**Finding the strain along [0001] under uniaxial stress that gives TaWMoP3 (P3m1) the wanted volume per atom**

Goal: find the strain along [0001] under uniaxial stress at which TaWMoP3 (P3m1) has a volume per atom of 14.951 Å³, give or take 0.010 Å³. Method: PET-MAD-S 1.6 in UPET. For this check, the available settings are 0, +1.5, +3 and +4.5 %, so the answer has to come from one of those.

Starting point +3 %, result 15.028 Å³.

Stretching a crystal usually gives it more volume. Given that the value is too high, +1.5 % is the sensible next setting, and it gives 14.947 Å³.

This one is inside the tolerance, and the search ends with two runs.

If one wanted exactly 14.951 Å³, interpolation points to about +1.57 %.